**Finding the shear strain between [11-20] and [0001] that gives ZnCdSn2O6 (R3) a chosen mean nearest-neighbour distance**

For ZnCdSn2O6 (R3), we look for the shear strain between [11-20] and [0001] at which the mean nearest-neighbour distance equals 2.086 Å within 0.001 Å. Each run uses PBE in VASP. The calculations cover only the settings 0, +1.5, +3 and +4.5 %.

At +3 %, the starting point, the calculation yields 2.083 Å. This value is too low, and one run does not tell us which way to go, so we add a second run at 0 %. It gives 2.088 Å. A linear estimate from the last two runs places the target near +1.2 %. We run at +1.5 %, the closest available setting, and obtain 2.086 Å. This meets the target 2.086 Å within the tolerance and ends the search after three runs.